On the pressure needed for a given lattice parameter a in GaInP2 (Cm)

Which pressure gives GaInP2 (Cm) a lattice parameter a of 6.900 Å, within 0.003 Å, is determined here by calculations with PBEsol in VASP. Runs could be performed at 0, 0.5, 1, 1.5 and 2 GPa and at no other settings.

To begin with, a run at 1 GPa gives 6.885 Å.

The value so far was too low. Since pressure usually shortens the lattice parameters, the next run moved to 0 GPa, which gave 6.915 Å.

On a straight line through the two latest results, the target falls at about 0.50 GPa, and the run at 0.5 GPa, the nearest available setting, gives 6.900 Å.

The result falls within the tolerance, which concluded the search.

The runs described above are collected in the table below, in the order in which they were carried out.

```
pressure (GPa)  a (Å)
1               6.885
0               6.915
0.5             6.900
```